Finding the pressure that gives Zn5CdS6 (P3m1) a chosen volume per atom

Let's find the pressure at which the volume per atom of Zn5CdS6 (P3m1) hits 20.13 Å³, within 0.03 Å³. We use GPAW with r2SCAN for each run. The list of possible settings is short: 0, 0.5, 1 and 1.5 GPa. Nothing outside that list can be run.

Starting at 0 GPa, we get 20.35 Å³. The result is too high. It helps to recall that pressure lowers the volume per atom. Following that, we try 1 GPa, which gives 20.08 Å³.

With the target between the results at 0 GPa and 1 GPa, the natural next step is 0.5 GPa, which gives 20.21 Å³. We end up with 0.5 GPa and 1 GPa, two neighbouring settings whose results bracket 20.13 Å³ without either falling within the tolerance. The closer one is 1 GPa, at 20.08 Å³. A straight line between them crosses the target at about 0.81 GPa.

Laid out in order, the runs look like this.

| pressure (GPa) | volume per atom (Å³) |
|---|---|
| 0 | 20.35 |
| 1 | 20.08 |
| 0.5 | 20.21 |